# Which of the crystals that contain oxygen has the wanted refractive index

The aim was to find, among 9 crystals that contain oxygen, one whose refractive index is 2.322 to within 0.020, calculating candidates one after another with LDA in Quantum ESPRESSO. All structures were relaxed with PBEsol before these calculations.

From earlier calculations, the candidates have the following values of band gap.

```
candidate  structure  band gap (eV)
La2SeO2        P-3m1          2.268
NaNO3           R-3c          2.944
PbTiO3          P4mm          1.653
NaSbO3           R-3          2.726
YClO          P4/nmm          4.814
RbLaO2          R-3m          3.279
BaO2          I4/mmm          2.034
HfSnO4         P-4m2          1.815
SrO2          I4/mmm          2.703
```

In earlier results for crystals that contain oxygen, the refractive index was mostly lower where the band gap was larger. The search uses this as a guide. Starting with NaSbO3, we obtain 1.839. The value is below the target, and the next candidate therefore has a smaller band gap. For PbTiO3, with 1.653 eV, the result is 2.678. A linear estimate from the last two results points to a band gap of about 2.108 eV. Among those left, BaO2 (2.034 eV) is closest, with a result of 1.918. The last two results, taken on a straight line, call for a band gap near 1.831 eV, and the best match remaining, HfSnO4 with 1.815 eV, gives 2.291. Taken together, the results so far and the rule guiding the search place the wanted crystal at a band gap between 1.653 eV and 1.815 eV, but none of the remaining untried candidates falls in that range. The closest result was that of HfSnO4, at 2.291, so the search ends here after four runs without a match.